We search 12 crystals of space group Cmmm for a net spin moment per atom of 1.372 μB, within 0.050 μB, and calculate the net spin moment per atom for one candidate at a time with RPBE in SIESTA. Earlier calculations supply the volume per atom for all candidates, and I list them here.

| candidate | volume per atom (Å³) |
|---|---|
| Co3Ru | 12.117 |
| Co3Pd | 12.505 |
| VCrO4 | 9.988 |
| Co3Cu | 11.501 |
| NbCrO4 | 11.224 |
| TiVO4 | 10.595 |
| TaCrO4 | 11.249 |
| TiTaO4 | 11.654 |
| Co3Rh | 12.247 |
| Co3Ir | 12.302 |
| MgMnF4 | 12.924 |
| VMnO4 | 10.022 |

The choice follows a trend from earlier results. In crystals of space group Cmmm, the net spin moment per atom is mostly larger when the volume per atom is larger.

The first candidate is VMnO4, and its net spin moment per atom is 0.660 μB. Since the last value is too low, the next candidate is TaCrO4, with a larger volume per atom of 11.249 Å³. We obtain 0.500 μB. The result for TaCrO4 moves away from the target, against the rule of thumb, so the volume per atom is not all that counts. We continue the search. With the result below the target, we turn to a larger volume per atom. The candidate Co3Pd has a volume per atom of 12.505 Å³ and gives 1.431 μB. The last two results suggest, by a straight line, a volume per atom of about 12.425 Å³ for the target. Among the candidates left, Co3Ir (12.302 Å³) is nearest, and its result is 1.380 μB. That is close enough to 1.372 μB, and the search ends with this crystal.